Using r2SCAN+D3(BJ) in GPAW 26.7.0, we look for the thickness of a film with (10-10) faces that brings the minimum direct gap of AlP (wurtzite) to 2.61 eV, within 0.01 eV. Before these calculations, the structures had been relaxed with another method, r2SCAN. You may choose only among 6.7, 10, 13.4 and 16.7 Å, since no other settings can be run.

The first run, at 16.7 Å, gives 2.31 eV. The first run was made at an extreme setting, and the result was below the target. This leaves settings on one side only. We therefore try 10 Å next and obtain 2.35 eV. The last step went the right way but not far enough. The next run goes further, to 6.7 Å, and gives 2.61 eV. This meets the tolerance, and the search finishes.